Selecting by surface energy among films with (11-20) faces

The task is to identify, from 13 films with (11-20) faces, a crystal whose surface energy equals 0.793 J/m² within 0.060 J/m². I proceed candidate by candidate, calculating the surface energy with PBEsol in the unnamed plane-wave code. Earlier calculations provide the mean nearest-neighbour distance of every candidate, and I collect them here.

```
candidate           crystal structure    film  mean nearest-neighbour distance (Å)
Ti2CoNi2Si4(11-20)               P3m1   3.8 Å                                2.261
GaIn2P3(11-20)                   P3m1   6.1 Å                                2.432
GaIn4P5(11-20)                    R3m   4.1 Å                                2.427
Sc2O3(11-20)                    P-3m1  10.1 Å                                2.016
LiNiSO(11-20)                    P3m1   6.0 Å                                1.926
Al2In3As5(11-20)                  R3m   8.4 Å                                2.527
Al2GaSb3(11-20)                  P3m1   8.7 Å                                2.647
Al2GaIn2P5(11-20)                 R3m   8.0 Å                                2.374
Al3Ni2(11-20)                   P-3m1   4.0 Å                                2.403
ZnCdSe2(11-20)                   P3m1  10.3 Å                                2.460
AlGa4Sb5(11-20)                   R3m   8.7 Å                                2.641
GaIn4Sb5(11-20)                   R3m   9.1 Å                                2.762
MnNiF6(11-20)                     R-3   9.9 Å                                1.808
```

To choose among the candidates, I rely on a trend seen in earlier results for films with (11-20) faces: where the mean nearest-neighbour distance is larger, the surface energy is mostly lower.

1. For Ti2CoNi2Si4(11-20), the first candidate, I obtain 2.153 J/m².
2. As the value is too high, I went on to GaIn4Sb5(11-20), whose mean nearest-neighbour distance of 2.762 Å is larger. The calculation gives 0.429 J/m².
3. On a linear estimate, the target corresponds to a mean nearest-neighbour distance of about 2.656 Å. Among the candidates not yet tried, Al2GaSb3(11-20) is closest with 2.647 Å. Its result is 0.593 J/m².
4. A linear estimate from the last two results places the target near a mean nearest-neighbour distance of 2.507 Å. The closest remaining candidate is Al2In3As5(11-20) (2.527 Å), which gives 0.585 J/m².
5. The result for Al2In3As5(11-20) does not follow the rule of thumb and lies further from the target. The mean nearest-neighbour distance is therefore not the only factor, and I continue. As the value is too low, I went on to GaIn4P5(11-20), whose mean nearest-neighbour distance of 2.427 Å is smaller. The calculation gives 0.563 J/m².
6. With GaIn4P5(11-20) the value went the wrong way, against the expected tendency. Clearly the mean nearest-neighbour distance does not settle the matter alone, and the search goes on. Since the value falls short of the target, the next candidate should have a smaller mean nearest-neighbour distance. I chose Al2GaIn2P5(11-20) (2.374 Å) and obtained 0.775 J/m².

With this, I have found the crystal sought. The search took six runs.